Tuning the longitudinal speed of sound of Pd (fcc) by share of Pd replaced by Ir

To find the share of Pd replaced by Ir at which Pd (fcc) has a longitudinal speed of sound of 4.96 km/s within 0.03 km/s, runs at several settings are calculated with PBE in VASP 6.6.1. Calculations are available only at 0, 25, 50, 75 and 100 %.

The calculation at 75 %, the first in the series, gives 5.02 km/s. This is above the target. One run does not show which way to go, so a second run is made at 100 %. It gives 5.42 km/s.

The last step led away from the target, so 50 %, on the opposite side, comes next. It gives 4.94 km/s. That is close enough to the target of 4.96 km/s, and the search stops here. An interpolation between runs places exactly 4.96 km/s at about 56.2 %.